To find the biaxial strain in the (0001) plane that brings the density of In4SbAs3 (P3m1) to 5.75 g/cm³ within 0.01 g/cm³, a series of GFN1-xTB calculations was run in tblite 0.8.0. Calculations are, however, available only at -1.6, -0.8, 0, +0.8 and +1.6 %, so the answer must be drawn from these settings alone.

The first run, at 0 %, gives 5.64 g/cm³. -1.6 % is the setting taken next. The reasoning is straightforward: the value is at present too low, and stretching a crystal usually lowers its density. At -1.6 % the calculation gives 5.75 g/cm³. The target of 5.75 g/cm³ is thereby met to within the tolerance, and the search stops here.